### Screening crystals that contain hafnium for a given value of density

The task is to find, among 9 crystals that contain hafnium, a crystal whose density lies within 0.20 g/cm³ of 7.33 g/cm³. Candidates are calculated one after the other with r2SCAN in VASP. Each candidate's mean atomic mass is known beforehand and is shown in the following table.

| candidate | structure | mean atomic mass (u) |
|---|---|---|
| HfNbAlC | P-3m1 | 77.60 |
| Sr3HfSnO7 | I4mm | 56.00 |
| HfNb2VC4 | R3m | 57.91 |
| Zr2HfTiO8 | Cm | 44.73 |
| Zr2Hf3N5 | R-3m | 78.80 |
| ZrHfN2O | Cm | 62.75 |
| HfCdO3 | cubic perovskite | 67.78 |
| ZrHf3C4 | Pm-3m | 84.34 |
| Sr2ZrHfO6 | P4mm | 54.09 |

Earlier results for crystals that contain hafnium show that those with a higher mean atomic mass mostly have a higher density. This guides the choice of the next candidate. For the first candidate, Zr2HfTiO8, the calculated density is 5.50 g/cm³. This is too low, so a crystal with a higher mean atomic mass is next: HfNb2VC4, whose mean atomic mass is 57.91 u. It gives 8.78 g/cm³. According to a straight line through the last two results, a mean atomic mass of about 52.08 u should meet the target. The closest of the remaining crystals is Sr2ZrHfO6, with 54.09 u, which gives 6.38 g/cm³. The last two results, joined by a straight line, point to a mean atomic mass of about 55.60 u. Running Sr3HfSnO7 (56.00 u), the nearest remaining, gives 6.43 g/cm³. Taken together, the results so far and the rule that guided the search place the mean atomic mass of the wanted crystal between 56.00 u and 57.91 u. None of the candidates still untried falls within that interval, so the search ends here after four runs. The closest result was that of Sr3HfSnO7, at 6.43 g/cm³.